We next determine the pressure that gives KLaHf2O6 (Fm-3m) a mean nearest-neighbour distance of 2.196 Å, within 0.002 Å, through a series of MACE-MPA-0 calculations in MACE. Runs are available at 0, 3, 6, 9 and 12 GPa and at no other settings.

Beginning at 6 GPa, we find 2.207 Å.

The value so far is too high. Since pressure usually brings the atoms closer together, the next run moved to 9 GPa, which gave 2.196 Å.

This is close enough to 2.196 Å to satisfy the tolerance, and the search stops at this point.